The question is which pressure brings the Fermi velocity of NbRu3 (Cu3Au type) to 5.16 ×10⁵ m/s, within 0.01 ×10⁵ m/s. Calculations with PBEsol in VASP 6.6.1 answer it. The available settings are limited to 0, 2.5, 5, 7.5 and 10 GPa.

The search begins at 0 GPa, with a result of 4.98 ×10⁵ m/s. The first run used the setting at one end of the range, and its value came out too low. That leaves only the settings on one side, so 2.5 GPa is tried next. It gives 5.03 ×10⁵ m/s. By a linear estimate the target lies at about 9.0 GPa. The next run is at the nearest available setting, 10 GPa: 5.20 ×10⁵ m/s. From a straight line through the two latest results, the target is expected near 8.2 GPa. At 7.5 GPa, the nearest setting available, the result is 5.14 ×10⁵ m/s. Settings 7.5 GPa and 10 GPa are neighbours, and the target 5.16 ×10⁵ m/s falls between their results. Both lie outside the tolerance, so no setting is accepted. 7.5 GPa comes closest, with 5.14 ×10⁵ m/s. By linear interpolation the target corresponds to roughly 8.3 GPa.